Among 13 crystals of three elements, a crystal with an effective electron mass of 0.33 mₑ, within 0.03 mₑ, is sought. Candidates are calculated one after another with PBE, using Quantum ESPRESSO.

Values of the band gap from earlier calculations are available for all candidates and are collected below.

```
candidate         structure  band gap (eV)
YAlN2                   R3m          1.772
Si3Ge3N8                 C2          2.757
MgTiO3                 C2/m          2.756
Ga3As2P               I-4m2          0.586
PbClF              P6_3/mmc          3.533
ZrHfO4               I4_1/a          4.346
MgHfO3               I4/mcm          2.082
Ba2Br2O                Cmmm          3.019
KMgF3      cubic perovskite          6.966
CsNaF2                 R-3m          5.487
NaHO                   Cmcm          2.814
GePb2O6                  C2          0.304
HfSi2O6                C222          4.934
```

Earlier results show a trend for crystals of three elements: those with a larger band gap mostly have a larger effective electron mass. Candidates are chosen with this in mind. The first crystal taken up is KMgF3, and its effective electron mass is found to be 0.52 mₑ. Because the result lies above the target, the choice falls on a crystal with a smaller band gap, namely CsNaF2 (5.487 eV). The calculated value is 0.44 mₑ. A straight line through the last two results puts the target at a band gap of about 3.453 eV. Of the remaining candidates, PbClF comes closest (3.533 eV), and it gives 0.60 mₑ. Contrary to the rule of thumb, the calculation for PbClF moved the result away from the target. The band gap is thus not all that matters, and further candidates are examined. Since the value exceeds the target, the next candidate should have a smaller band gap. The calculation for NaHO, whose band gap is 2.814 eV, gives 0.50 mₑ. A linear estimate through the last two points indicates a band gap of about 1.592 eV for the target. The remaining candidate nearest to this is YAlN2, at 1.772 eV, which gives 0.24 mₑ. On a linear estimate from the last two results, the target corresponds to a band gap of about 2.133 eV. The nearest remaining candidate is MgHfO3, with 2.082 eV. It gives 0.33 mₑ. This crystal is therefore the one sought, and the search ends here.